**Ge (diamond) with the share of Ge replaced by Si varied to match a required maximum zone-centre vibration frequency**

Task: find the share of Ge replaced by Si that gave Ge (diamond) a maximum zone-centre vibration frequency of 274.52 cm⁻¹, to within 10.00 cm⁻¹. The calculations were done with PET-OMat-S in UPET 0.3.1. Calculations were limited to the settings 0, 37.5, 62.5, 87.5 and 100 %.

We began at 87.5 % and obtained 494.08 cm⁻¹. The value was too high. Since one run could not tell us the direction, we tried 62.5 % next and obtained 456.30 cm⁻¹. The result had moved towards the target without reaching it, so 37.5 % was tried next, with 391.20 cm⁻¹ as the result. The direction was right, though the step was too small. A run at 0 %, further along, gave 277.19 cm⁻¹. The value was within the tolerance of the target, which ended the search.

The table below lists every run described above, in the order in which it was carried out.

```
share replaced (%)  max. vibration at Γ (cm⁻¹)
87.5                                    494.08
62.5                                    456.30
37.5                                    391.20
0                                       277.19
```